# Setting the volume per atom of ZnS (P6_3mc) by varying the biaxial strain in the (10-10) plane

Calculations with PBEsol in the unnamed plane-wave code are used to find a biaxial strain in the (10-10) plane for ZnS (P6_3mc). At that setting, the volume per atom should equal 18.68 Å³ within 0.04 Å³. Calculations are available only at the following settings: -3.6, -2.4, -1.2 and 0 %.

The first setting is 0 %. It gives 19.21 Å³. The current value is too high. We recall that stretching a crystal usually gives it more volume. This points to −1.2 % as the next setting, and the calculation gives 18.95 Å³.

The last two runs define a straight line. It meets the target at roughly −2.4 %. The closest setting available is −2.4 %, with a result of 18.69 Å³. That value falls within the tolerance, and the search stops here.

For reference, the runs are listed below in the order in which they were made.

| strain (%) | volume per atom (Å³) |
|---|---|
| 0 | 19.21 |
| −1.2 | 18.95 |
| −2.4 | 18.69 |